## A target maximum zone-centre phonon frequency without LO shift among crystals that contain cadmium

The question is which of 11 crystals that contain cadmium reaches a maximum zone-centre phonon frequency without LO shift of 183 cm⁻¹, to within 10 cm⁻¹. Each candidate is calculated in turn using PBEsol in VASP 6.6.1. Earlier calculations provide the bulk modulus of each candidate, as listed below.

```
candidate          bulk modulus (GPa)
Mg3CdSeS3 (P3m1)                   56
ZnCd3Se4 (Pm)                      54
Zn2CdHgS4 (P3m1)                   67
CdPbO3 (R-3)                      125
CdHg2Se3 (Imm2)                    52
CdAs2O6 (P-31m)                   145
KCdBi (P4/nmm)                     22
ZnCdF4 (Cmmm)                     100
MgCd4Se4S (Imm2)                   53
CdPbP2 (I-42d)                     57
MgZnCdO3 (P2_1/m)                 157
```

For crystals that contain cadmium, earlier results show that a higher bulk modulus mostly goes with a higher maximum zone-centre phonon frequency without LO shift, and the choice of candidates followed this trend.

The first candidate is MgZnCdO3, and its maximum zone-centre phonon frequency without LO shift comes out as 529 cm⁻¹.

The result is above the target, so we choose a crystal with a lower bulk modulus, namely Zn2CdHgS4 (67 GPa). It gives 333 cm⁻¹.

Too high, so a crystal with a lower bulk modulus is tried: KCdBi, at 22 GPa, which gives 131 cm⁻¹.

Because this is too low, we move to a higher bulk modulus and calculate CdHg2Se3, whose bulk modulus is 52 GPa. This gives 185 cm⁻¹.

The result matches the target of 183 cm⁻¹ within the tolerance, so this crystal is the one sought.